The question is which pressure brings the minimum direct gap of RbLuAsI (R3m) to 2.240 eV, within 0.010 eV. Runs with SCAN in VASP 6.6.1 are used to find it. Runs could be carried out at 0, 1, 2 and 4 GPa and at no other setting.

The first run, at 1 GPa, gives 2.419 eV. Since the value is too high and one run gives no direction, the next run is at 0 GPa. It yields 2.480 eV. A linear estimate puts the target at roughly 3.9 GPa. The nearest setting, 4 GPa, gives 2.238 eV. The result meets the target of 2.240 eV within the tolerance. No further run is needed, and the search ends after three runs.

The table that follows records each run in the sequence in which it was performed.

```
pressure (GPa)  minimum direct gap (eV)
1                                 2.419
0                                 2.480
4                                 2.238
```